To find the share of Sc replaced by Al at which ScN (rock salt) has a transverse speed of sound of 6.152 km/s (within 0.060 km/s), I ran a series of PBE calculations in Quantum ESPRESSO. It should be said that the calculations are restricted to 25, 50, 75 and 100 %.

At 50 %, the calculation gives 6.393 km/s.
The value is above the target. Since one point does not indicate the direction, I tried 25 % next, which gave 6.179 km/s.
This agrees with 6.152 km/s within the tolerance, so no further runs are needed.